Among 10 crystals that contain lithium, we looked for a bulk modulus of 101.03 GPa, within 3.00 GPa. The bulk modulus was computed with r2SCAN+D3(BJ) in the unnamed plane-wave code for one candidate at a time.

Earlier calculations provide the formation energy for all candidates. The table lists them.

\begin{tabular}{lr}
\hline
candidate & formation energy (eV/atom) \\
\hline
Na7LiSe4 (P-43m) & -1.2870 \\
LiCuS (half-Heusler) & -0.8986 \\
Na3Li5Se4 (P-43m) & -1.3383 \\
Sr3LiSbO6 (R-3c) & -2.6833 \\
Sr3LiTaO6 (R-3c) & -3.1326 \\
LiAsI4 (C2/m) & -0.8237 \\
Sr3LiNbO6 (R-3c) & -3.0627 \\
LiAsBr4 (C2/m) & -1.0514 \\
LiMgBi (half-Heusler) & -0.3388 \\
LiWO3 (R-3c) & -2.2954 \\
\hline
\end{tabular}

We guided the choice by a trend seen in earlier results for crystals that contain lithium. Those with a higher formation energy mostly show a lower bulk modulus.

The first candidate is Na7LiSe4. Its bulk modulus is 28.90 GPa. To raise the result, we chose Sr3LiSbO6, whose formation energy is lower (−2.6833 eV/atom). This gives 102.26 GPa. It is therefore the crystal we were looking for. The search took two runs.